We look for the biaxial strain in the (10-10) plane at which LiAsF6 (R-3) has a band gap of 5.020 eV. A deviation of up to 0.008 eV is accepted. Each run is a PBE calculation with ABINIT 10.8.3. Only the settings 0, +1, +2 and +3 % are available for runs.

At +3 %, the first calculation gives 4.932 eV. The opening run used one end of the settings. Its value is below what we want. Only the settings on one side can help now. With +1 %, the result is 4.998 eV. From a linear estimate, the target lies at about +0.3 %. We pick 0 %, the nearest available setting, and get 5.037 eV. The search ends without a match. The target, 5.020 eV, falls between the results for the neighbouring settings 0 % and +1 %. Both miss it by more than the tolerance. 0 % comes closest, at 5.037 eV. Interpolating linearly gives about +0.4 %.